For TiCoGe (P-62m), the pressure is varied until the lattice parameter a comes within 0.005 Å of 5.989 Å, with each setting calculated in VASP 6.6.1 at the PBEsol level. Only the settings 0, 2.5, 5 and 10 GPa are available for runs.

A first calculation at 2.5 GPa yields 6.060 Å. The next setting is 5 GPa, since the value so far is too high and pressure usually shortens the lattice parameters. The run with 5 GPa returns 6.034 Å.

A straight line through the last two runs reaches the target at about 9.3 GPa. The nearest available setting, 10 GPa, is used next and gives 5.987 Å. The search is complete after three runs: the setting 10 GPa gives 5.987 Å, which meets the target of 5.989 Å.

The runs described in this section are collected below in the sequence in which they were made.

```
pressure (GPa)  a (Å)
2.5             6.060
5               6.034
10              5.987
```